The aim is to find, among 11 crystals of space group Imm2 that contain germanium, a crystal whose band gap is 0.36 eV to within 0.09 eV. Candidates were calculated one after another using SCAN in VASP 6.6.1. All calculations start from structures relaxed with PBEsol. For every candidate, the mean atomic mass is known beforehand and given below.

| candidate | mean atomic mass (u) |
|---|---|
| SiGeSn2Te8 | 113.24 |
| Si2Ge3SnN8 | 36.06 |
| SiGe2SnO8 | 35.00 |
| Nb4SiGe2Sn3 | 90.11 |
| NaLiGe2 | 43.80 |
| Cu2GeSe3 | 72.77 |
| SiGeSn2O8 | 38.84 |
| Si4GeSn | 50.61 |
| SiGe | 50.36 |
| GeSb2Te2Se2 | 104.18 |
| Si3GeSn2 | 65.72 |

For crystals of space group Imm2 that contain germanium, earlier results indicate that the band gap is mostly smaller where the mean atomic mass is higher. The choice of candidates follows this tendency.

A first calculation on Si2Ge3SnN8 yields 2.53 eV.

The next candidate is Nb4SiGe2Sn3, selected for its higher mean atomic mass of 90.11 u, since the previous value was too high. Its result is 0.00 eV.

The value lies below the target. Cu2GeSe3, whose mean atomic mass is lower at 72.77 u, is therefore calculated next and gives 0.00 eV.

The next candidate is Si3GeSn2, selected for its lower mean atomic mass of 65.72 u, since the previous value was too low. Its result is 0.36 eV.

This crystal meets the target within the tolerance and is the one sought.